Using PBEsol in SIESTA, we vary the pressure for Ni3Cu3Sn2 (R-3m) until its lattice parameter a comes to 4.070 Å, within 0.007 Å. Keep in mind that runs can be done only at 0, 5, 10 and 20 GPa.

The search begins with a run at 0 GPa, which gives 4.201 Å. Because pressure usually shortens the lattice parameters, a value that is too high calls for 10 GPa next. This run gives 4.130 Å. A straight line through the two latest results hits the target at about 18.5 GPa. The closest setting is 20 GPa, with a result of 4.067 Å. This meets the target of 4.070 Å within the tolerance, so no further runs are needed. In total the search took three runs.